To identify which of 11 bromine-doped crystals that contain sulfur has a substitution energy of 0.5 eV within 0.1 eV, we compute the substitution energy of individual candidates sequentially with PET-OMAD-S in UPET. Previously calculated values of the distance to the site's neighbours are available for all candidates and are reported in the table that follows.

| candidate | crystal structure | defect | mean distance to neighbours (Å) |
|---|---|---|---|
| LaMo6S8 | R-3 | Br-doped, cell of 30 atoms | 2.6526 |
| Cu3TeS3Cl | R3m | Br-doped, cell of 32 atoms | 2.5397 |
| Ta4SeS | P4mm | Br-doped, cell of 24 atoms | 2.8291 |
| Zn2SeS | P-4m2 | Br-doped, cell of 32 atoms | 2.6539 |
| CdZnS2 | P3m1 | Br-doped, cell of 36 atoms | 2.7402 |
| Zn5CdS6 | P3m1 | Br-doped, cell of 36 atoms | 2.7195 |
| ZnHgS2 | P6_3mc | Br-doped, cell of 32 atoms | 2.7752 |
| Cd4Te3S | Pmm2 | Br-doped, cell of 32 atoms | 2.9556 |
| Pt3Bi2S2 | I2_13 | Br-doped, cell of 28 atoms | 2.5541 |
| PbS | rock salt | Br-doped, cell of 32 atoms | 3.1222 |
| Cd6Se5S | Cm | Br-doped, cell of 36 atoms | 2.8665 |

For bromine-doped crystals that contain sulfur, prior data suggest that the distance to the site's neighbours and the substitution energy move in opposite directions: a larger distance to the site's neighbours mostly coincides with a lower substitution energy. This relation is used to guide the search.

We begin with Br-doped Zn2SeS, for which the substitution energy comes out as 0.8 eV. This result is too high, so a crystal with a larger distance to the site's neighbours is chosen next: Br-doped CdZnS2, with a distance to the site's neighbours of 2.7402 Å. It gives 0.5 eV. Accordingly, this is the crystal in question, and the search ends here.